Candidates from crystals that contain cadmium with a prescribed formation energy

We sought, among 11 crystals that contain cadmium, a crystal with a formation energy of -0.605 eV/atom, within 0.040 eV/atom. The formation energy was calculated for one candidate at a time with PBE in VASP.

For all candidates, the mean atomic mass is available beforehand, as listed below.

```
candidate           mean atomic mass (u)
YCd4SbS4 (P4/mmm)                  78.85
CdCo6P4 (P-6m2)                    53.63
Cd6TeSe3S2 (Cm)                    91.92
MgCd4O5 (R3m)                      55.39
CdCoTe2 (P-4m2)                   106.64
MgCd5Te6 (C2/m)                   112.66
Cd2CuSnO4 (P4mm)                   58.88
Zn3CdHg2Se3S3 (Cm)                 86.90
Zn2CdNiO4 (Amm2)                   45.73
Zn3Cd3P4 (P-42m)                   65.73
TiCd2 (P6_3/mmc)                   90.90
```

Among crystals that contain cadmium, a higher mean atomic mass has in earlier results mostly gone with a higher formation energy. The selection of candidates was guided accordingly. Starting with Cd6TeSe3S2, the calculated formation energy is -0.473 eV/atom. As the result exceeds the target, we turned to Zn3CdHg2Se3S3, whose mean atomic mass is lower (86.90 u). The calculated value is -0.478 eV/atom. Since the result is too high, a candidate with a lower mean atomic mass was selected, namely YCd4SbS4 (78.85 u), which gives -0.625 eV/atom. The target of -0.605 eV/atom is met by YCd4SbS4, at -0.625 eV/atom, after three runs in total.